### Required share of S replaced by Te for a given volume per atom of Zn6SeS5 (P-4m2)

I want to know at what share of S replaced by Te the volume per atom of Zn6SeS5 (P-4m2) comes to 23.75 Å³, within 0.40 Å³, and I determine this from PET-OMAD-S calculations run in UPET. For this check, calculations are possible at 0, 40, 60, 80 and 100 % only, and I cannot add intermediate settings.

A first calculation at 100 % yields 27.03 Å³. The first run was at the end of the setting range, and its value was too high. With only one direction left, I moved to 60 %, which gave 23.95 Å³. That is within tolerance, so I stopped there.